# Pressure as a control parameter for the band gap of Cs4ZnCl6 (Im-3m)

For Cs4ZnCl6 (Im-3m), the pressure is sought at which the band gap comes to 3.733 eV, with a tolerance of 0.007 eV. Each run is an LDA calculation in VASP 6.6.1. The crystal structures used in these calculations had previously been relaxed with PBEsol. Calculations are available only at 0, 1.5, 3 and 4.5 GPa.

The first run, at 3 GPa, gives 3.766 eV.
This is too high, and a single run does not show which direction lowers it, so a second run is made at 0 GPa. It gives 3.644 eV.
From a linear estimate through the last two points, the target lies at about 2.2 GPa. The next run therefore uses 1.5 GPa and gives 3.728 eV.
The result is close enough to 3.733 eV to lie within the tolerance, so the search stops here.